**Finding the thickness of a film with (110) faces that gives SrF2 (fluorite) the wanted electron affinity**

To find at which thickness of a film with (110) faces the electron affinity of SrF2 (fluorite) comes to 0.821 eV, within 0.005 eV, we ran calculations with HSE06@PBE in GPAW. Structural relaxation was done in advance with PBEsol, and these calculations start from the relaxed structures. Calculations can be run only at the following settings: 4.1, 6.1, 8.2 and 10.2 Å.

The first run, at 6.1 Å, gives 0.834 eV. Since the result is too high and the direction is not known from a single run, we try 10.2 Å. This gives 0.778 eV. Because the target lies between the values found at 6.1 Å and 10.2 Å, the setting 8.2 Å in between is tried. It gives 0.822 eV. This is within the tolerance, so the search ends here after three runs.